The task is to find, among 10 crystals of three elements, a crystal with a minimum direct gap of 1.2 eV to within 0.2 eV. Each candidate is calculated in turn with r2SCAN+D3(BJ) in GPAW 26.7.0. Before these calculations, the structures had been relaxed with PBE+D3(BJ). The mean atomic mass is already known for every candidate and is listed in the table below.

| candidate | structure | mean atomic mass (u) |
|---|---|---|
| GaInTe2 | P6_3mc | 109.94 |
| LiH2N | P4_2/ncm | 5.74 |
| Ga3Se3N | P-62m | 65.73 |
| Ga2TeSe | P-6m2 | 86.50 |
| Al2SeS | P2_1/m | 41.25 |
| SbPF10 | P-1 | 28.56 |
| Al2PCl | Pmn2_1 | 30.10 |
| AlGa5N6 | P-6m2 | 38.30 |
| SnSeS | P2_1/m | 76.58 |
| ZnCdCl4 | C2/m | 53.27 |

Since earlier results for crystals of three elements show a higher mean atomic mass mostly accompanying a smaller minimum direct gap, the search among them relied on this tendency. The first calculation, for LiH2N, yields 4.1 eV. Since the result lies above the target, we turn to a crystal with a higher mean atomic mass, namely Ga3Se3N (65.73 u), which yields 1.9 eV. Following a linear estimate of about 84.82 u for the mean atomic mass, we choose Ga2TeSe, the closest remaining candidate at 86.50 u, and obtain 0.6 eV. The straight line through the last two points reaches the target at a mean atomic mass near 76.91 u, and SnSeS, whose mean atomic mass of 76.58 u is closest among those left, yields 1.2 eV. This crystal therefore meets the target of 1.2 eV, which completes the search after four runs.